# Finding the share of Si replaced by Ru at which Si2N2O (Cmc2_1) reaches a target lattice parameter c

At what share of Si replaced by Ru does Si2N2O (Cmc2_1) reach a lattice parameter c of 4.866 Å, within 0.003 Å? Calculations with PBEsol in the unnamed code can answer that, as follows. The set of settings is fixed at 0, 6.25, 12.5 and 25 %, and runs outside that set are not possible.

I started at 25 %, which gives 4.928 Å. The first run used a setting at one end of the range, and its value came out too high. That leaves only the settings on one side, so the next run uses 12.5 %. It gives 4.888 Å. From a straight line through the two most recent results, the target should be at about 5.6 %. The run at 6.25 %, as close as possible to that, gives 4.878 Å. The direction was right, but the step was too short. At 0 % the result is 4.865 Å. That is within tolerance of the target, so the search stops here. Interpolated between the calculated points, the setting for exactly 4.866 Å is roughly 0.48 %.

The full list of runs, in the order they were carried out, is below.

```
share replaced (%)  c (Å)
25                  4.928
12.5                4.888
6.25                4.878
0                   4.865
```